Problem: at which pressure does the density of Si2N2O (Cmc2_1) reach 2.86 g/cm³, within 0.02 g/cm³? We answer this with calculations using PBE in VASP. Runs are possible only at the settings 0, 5, 10 and 15 GPa.

At 10 GPa, the calculation gives 2.99 g/cm³. We have a value that is too high. It is known that pressure raises the density. That points the search toward 0 GPa. With 0 GPa we obtain 2.73 g/cm³. A linear estimate from the last two runs gives about 5.0 GPa. The nearest setting we can use is 5 GPa. There the value is 2.85 g/cm³. The value matches the target within the tolerance. The search is complete after three runs.